Calculations with the unnamed code at the PBE level are used to find the strain along [001] under uniaxial stress at which Fe3Co5 (Pmm2) has a volume per atom of 11.439 Å³ ± 0.008 Å³. The data set contains runs at -1.5, -0.75, 0, +0.75 and +1.5 % and at no other settings.

Run 1: +0.75 %, result 11.422 Å³. +1.5 % is chosen next. The value so far is too low, and stretching a crystal usually gives it more volume. The run with +1.5 % gives 11.464 Å³. The target 11.439 Å³ is bracketed but not met. The results for +0.75 % and +1.5 %, two neighbouring settings, both miss the tolerance. +0.75 % is the closer of the two, with 11.422 Å³. A linear fit through both results meets 11.439 Å³ at about +1.05 %.